## Tuning the band gap of InSe (P-6m2) by strain along [11-20] under uniaxial stress

Sought: the strain along [11-20] under uniaxial stress that gives InSe (P-6m2) a band gap of 0.645 eV ± 0.010 eV. Method: r2SCAN+D3(BJ). Program: VASP. Calculations are available only at 0, +1.2, +2.4 and +3.6 %.

The search begins at 0 % with a result of 0.821 eV.

The value from the first run, taken at the outermost setting, was too high. This left one side of the range open, and +2.4 % was tried next, with the result 0.645 eV. The deviation from the target 0.645 eV is within the tolerance, so the search stops here.